### Which share of Cd replaced by Mg brings the lattice parameter b of ZnCd3Te4 (Cm) to its target value

Our aim was to locate the share of Cd replaced by Mg at which ZnCd3Te4 (Cm) has a lattice parameter b of 4.4878 Å, allowing a deviation of 0.0010 Å, and we did this through a series of PBEsol calculations in VASP. The set of settings we were able to run comprises 0, 33.3, 66.7 and 100 % and nothing else.

Our starting point was 33.3 %, where the calculation gave 4.4937 Å.

The result lay too high. To learn which way to move, we ran a second calculation at 100 %, giving 4.4759 Å.

Following a straight line through the previous two results, we expected to meet the target at about 55 %. The closest available setting, 66.7 %, gave 4.4875 Å.

Since this is within the tolerance, the search was complete.